Finding the share of S replaced by Se that gives La2S2O (Pnma) a chosen lattice parameter b

We want the lattice parameter b of La2S2O (Pnma) at 4.0535 Å, within 0.0050 Å. Calculations with PBEsol in VASP tell us which share of S replaced by Se achieves this. The answer has to come from a fixed set of settings, because runs are possible only at 0, 12.5, 50, 75 and 100 %.

We start with 75 % and obtain 4.1046 Å. That is too high, and one run does not show which way to go, so we try 12.5 %. It gives 4.0792 Å.

The direction is right and the step too short, so we continue to 0 % and obtain 4.0509 Å. We are now within the tolerance, so no further run is needed. The search takes three runs in total.